# Finding the share of C replaced by Si that gives C (diamond) the maximum zone-centre vibration frequency we want

The question here is at which share of C replaced by Si the maximum zone-centre vibration frequency of C (diamond) reaches 590 cm⁻¹, within 30 cm⁻¹. We'll answer it with LDA calculations in CP2K 2026.2. The runs are limited to 0, 25, 50, 87.5 and 100 %, with nothing in between.

Our first run is at 100 %, and it comes out at 520 cm⁻¹. Too low on the first try, and that was at the end of the range, so there is nothing further in that direction. We go to 50 %, which comes out at 834 cm⁻¹. From a straight line through the last two runs, the target should be around 89 %. We run at 87.5 %, the nearest available setting, and get 604 cm⁻¹. That's within the tolerance of the target, so we can stop here.